We search for the biaxial strain in the (0001) plane that brings the mean nearest-neighbour distance of MoSi2 (P6_222) to 2.5465 Å ± 0.0006 Å. All runs use r2SCAN in VASP. The available settings are 0, +1, +2 and +3 %. No other settings can be run.

At 0 %, the first run gives 2.5558 Å.

The starting setting was at the edge of the range, and its value is too high. So the search can only move one way. Next is +2 %, with a result of 2.5479 Å.

The direction was right, the step too short. We continue to +3 % and get 2.5448 Å.

No available setting meets the target. The results for the neighbouring settings +2 % and +3 % bracket 2.5465 Å, but both lie outside the tolerance. +2 % comes closest, at 2.5479 Å. Between the two, a straight line gives about +2.5 %.